The thickness of a film with (010) faces is varied for MgSiN2 (Pna2_1). The aim is a minimum direct gap of 3.26 eV, with a tolerance of 0.01 eV. SIESTA 5.4.2 computes each run with PBE. Only the following settings can be computed: 6.5, 9.7, 13 and 16.2 Å.

The search begins at 16.2 Å. This gives 3.30 eV. An extreme setting was tried first. The value there is too high. Only one direction is left open. Setting 13 Å is run next. It yields 3.26 eV. The target of 3.26 eV is met within the tolerance. The search stops here.